Goal: find which of 11 crystals that contain gallium has an estimated Vickers hardness of 4.28 GPa, within 0.10 GPa. Candidates are calculated one at a time with MACE-MPA-0 in MACE.

For each candidate, the bulk modulus from earlier calculations is listed below.

| candidate | bulk modulus (GPa) |
|---|---|
| AlGaIn2Sb4 (P-4m2) | 45.36 |
| AlGaBP3 (C222_1) | 88.31 |
| AlGa2As3 (Cc) | 72.06 |
| Al5Ga3As7P (Cm) | 78.40 |
| GaAlSb2 (P3m1) | 51.03 |
| Al3GaSb2As2 (Amm2) | 58.23 |
| Al2Ga3AsP4 (Cm) | 85.34 |
| Ga5SbP4 (I-4) | 74.49 |
| AlGa3Sb3As (P3m1) | 52.36 |
| GaIn5As6 (Cm) | 52.95 |
| GaIn4Sb5 (I-4m2) | 42.26 |

The choice is guided by earlier results for crystals that contain gallium: there, a higher bulk modulus mostly means a higher estimated Vickers hardness.

1. Starting with GaAlSb2, we obtain an estimated Vickers hardness of 3.88 GPa.
2. Too low. We move to a higher bulk modulus and take Al3GaSb2As2 (58.23 GPa), which gives 4.28 GPa.

The target of 4.28 GPa is met, and the search ends with this crystal.